## Selection of a candidate from crystals of space group P2_1 that contain oxygen on the basis of effective hole mass

This section describes a search among 8 crystals of space group P2_1 that contain oxygen for an effective hole mass of 1.75 mₑ (tolerance 0.04 mₑ). Candidates were calculated sequentially with r2SCAN in VASP.

The band gap of each candidate, as known from earlier calculations, is listed in the table below.

| candidate | band gap (eV) |
|---|---|
| SiGeP2O | 1.50 |
| SiGeAs2O | 1.16 |
| VPb2Se2ClO8 | 1.54 |
| La2YAlO6 | 4.63 |
| YNbO4 | 3.14 |
| ZrHfSn2O8 | 3.32 |
| WTeO6 | 0.97 |
| SiGeSn2O8 | 2.24 |

The choice of the next candidate draws on earlier results for crystals of space group P2_1 that contain oxygen, in which a larger band gap was mostly accompanied by a larger effective hole mass. We began with SiGeSn2O8, obtaining an effective hole mass of 1.56 mₑ. This is too low, so a crystal with a larger band gap was chosen next: YNbO4, with a band gap of 3.14 eV. It gives 1.77 mₑ. Its value matches the target of 1.75 mₑ within the tolerance, so this is the crystal being looked for.